What biaxial strain in the (110) plane gives Si4GeC3 (P-43m) the wanted density

I search for the biaxial strain in the (110) plane that gives Si4GeC3 (P-43m) a density of 3.691 g/cm³ (tolerance 0.006 g/cm³), calculating with SevenNet-0 in SevenNet. The settings available to me are -3, -2, -1 and 0 %, and no others.

First run at -3 %: 3.727 g/cm³. Stretching a crystal usually lowers its density. With the current value too high, that points me to -1 %, and the run there gives 3.651 g/cm³. Taking the last two points as a straight line puts the target at roughly -2.1 %, so I go to -2 %, the nearest setting. It gives 3.689 g/cm³. This is close enough to 3.691 g/cm³, and the search ends.

I list the runs above again in the table, in the order in which they were made.

\begin{tabular}{lr}
\hline
strain (\%) & density (g/cm³) \\
\hline
-3 & 3.727 \\
-1 & 3.651 \\
-2 & 3.689 \\
\hline
\end{tabular}